At which pressure the band gap of Mg3ZnCd4Te8 (I-4m2) reaches 2.042 eV, within 0.009 eV, is determined below by a series of HSE06@PBE calculations in GPAW. Before these calculations, all structures were relaxed with PBEsol. The available runs are restricted to the settings 0, 0.5, 1 and 1.5 GPa.

The initial run is made at 0 GPa and gives 2.022 eV.

Because the initial run was made at the extreme setting and its value was too low, the search could continue in one direction only. At 0.5 GPa the value is 2.067 eV.

The results for 0 GPa and 0.5 GPa enclose the target of 2.042 eV, but both miss it by more than the tolerance, and no other setting lies between them. The best available result is 2.022 eV, for 0 GPa. A linear estimate puts the target at about 0.22 GPa.